This search sought the biaxial strain in the (001) plane giving BaTiO3 (Amm2) a density of 5.62 g/cm³, within 0.01 g/cm³. All runs used PBE with SIESTA. Runs were possible only at 0, +0.5, +1 and +1.5 %.

Run 1 was made at 0 % and gave 5.75 g/cm³.

The value so far was too high. Since stretching a crystal usually lowers its density, the next run used +0.5 %, which gave 5.71 g/cm³.

A straight line through the two latest runs gave about +1.62 % for the target, so the next run was at +1.5 %, the closest available. It gave 5.62 g/cm³.

The result fell inside the tolerance, so no further runs were made. The search took three runs.